The aim is to identify which of 10 crystals that contain boron has a bulk modulus of 90.28 GPa, within 5.00 GPa. The bulk modulus is calculated for one candidate at a time, using PET-OMAD-S+D3(BJ) in UPET 0.3.1.

Values of the formation energy from earlier calculations are available for each candidate and are shown in the table below.

| candidate | structure | formation energy (eV/atom) |
|---|---|---|
| AlGaB2P4 | P-42m | -0.23 |
| Zn6AlGa2BN8 | P1 | -0.28 |
| ScAl3B4N8 | Pm | -1.15 |
| BAs | zinc blende | -0.03 |
| AlB3Sb3As | R3m | 0.37 |
| AlB3SbAs3 | R3m | 0.21 |
| AlB3P4 | P-43m | -0.22 |
| Al2B2AsP3 | Amm2 | -0.17 |
| BP | zinc blende | -0.46 |
| Al3GaB2N6 | Cm | -1.15 |

Earlier results for crystals that contain boron show that those with a higher formation energy mostly have a lower bulk modulus. This relation is used to guide the choice of candidates.

Zn6AlGa2BN8 is taken as the first candidate. The calculated bulk modulus is 103.91 GPa.

The target has been exceeded, which calls for a higher formation energy. The next candidate is Al2B2AsP3, with -0.17 eV/atom, and the result is 110.64 GPa.

The calculation for Al2B2AsP3 moves the result away from the target. Since this contradicts the rule of thumb, the formation energy cannot be the only relevant factor. The search proceeds with the remaining candidates. Being above the target, this result points to a crystal with a higher formation energy. AlB3SbAs3, whose formation energy is 0.21 eV/atom, gives 103.69 GPa.

Since the result exceeds the target, the next candidate should have a higher formation energy. AlB3Sb3As, at 0.37 eV/atom, is selected and yields 89.81 GPa.

This crystal is therefore the one sought, and the search ends after four runs.